Among 12 crystals that contain cadmium, we seek one with an effective electron mass of 0.25 mₑ, allowing a deviation of 0.02 mₑ. Each candidate is calculated separately with r2SCAN+D4, using VASP 6.6.1. For each candidate, the band gap is already available from earlier calculations and is collected in the table that follows.

```
candidate           structure  band gap (eV)
CdAs2                  I4_122            0.6
Cd3H4O5                 P-3m1            1.4
Zn3CdTe2Se2                Pm            1.1
Mg4CdSe2S3                R3m            2.8
KCdF3        cubic perovskite            3.8
Zn4CdSe2S3                R3m            1.8
Cd3Bi2S2Cl8              C2/m            3.0
CdHgS2                  P-4m2            0.6
Zn3Cd2TeSe4              Imm2            1.1
CdTe              zinc blende            1.2
Be4CdSe2S3                R3m            2.5
MgCd2Te2Se                 Cm            1.6
```

In earlier results for crystals that contain cadmium, a larger effective electron mass mostly appears together with a larger band gap, and the search used this relation to decide which candidates to calculate. The search starts with Zn3Cd2TeSe4, whose effective electron mass comes out at 0.11 mₑ. That result is too low, so the next candidate is a crystal with a larger band gap: Zn4CdSe2S3, whose band gap is 1.8 eV. It gives 0.17 mₑ. A straight line through the last two results puts the target at a band gap of about 2.7 eV. Of the candidates left, Mg4CdSe2S3 comes closest, with 2.8 eV, and gives 0.26 mₑ. With this the search ended, since this crystal meets the target of 0.25 mₑ, after three runs in total.